### Finding the pressure that sets the lattice parameter c of TaNb3AsP3 (Cm)

At which pressure does the lattice parameter c of TaNb3AsP3 (Cm) reach 6.5993 Å, within 0.0060 Å? We answer this with PBEsol calculations in VASP. Calculations exist for 0, 5, 10, 15 and 20 GPa and for no other settings.

The first run, at 0 GPa, gives 6.7211 Å. The current value is too high, and pressure usually shortens the lattice parameters. We therefore try 10 GPa and get 6.6442 Å.

A straight line through the last two runs reaches the target near 15.8 GPa. The closest available setting is 15 GPa, which gives 6.6117 Å. The value moved toward the target but stopped short. At 20 GPa, further on, it is 6.5817 Å. The search ends without a match. The target of 6.5993 Å falls between the results for 15 GPa and 20 GPa, but both miss the tolerance. 15 GPa comes closest, at 6.6117 Å. Linear interpolation gives about 17.1 GPa for the target.